Finding the biaxial strain in the (0001) plane that gives ZnSe (wurtzite) a chosen band gap

For ZnSe (wurtzite), we look for the biaxial strain in the (0001) plane that gives a band gap of 1.01 eV (within 0.01 eV). Calculations with PBE in GPAW 26.7.0 will tell us. We can only run the calculation at a fixed set of settings. These are 0, +1, +2 and +3 %.

First try: 0 %. This gives 1.21 eV. The first run sat at the edge of the available settings. Its result was too high, so every remaining candidate lies on one side. We try +2 % and get 1.09 eV.

Draw a straight line through the last two runs. It reaches the target at about +3.3 %. The nearest available setting is +3 %. It gives 1.00 eV. That meets the target of 1.01 eV. The answer is +3 %, with 1.00 eV. It took three runs.

All runs are collected in the following table. They appear in the order in which they were done.

\begin{tabular}{lr}
\hline
strain (\%) & band gap (eV) \\
\hline
0 & 1.21 \\
2 & 1.09 \\
3 & 1.00 \\
\hline
\end{tabular}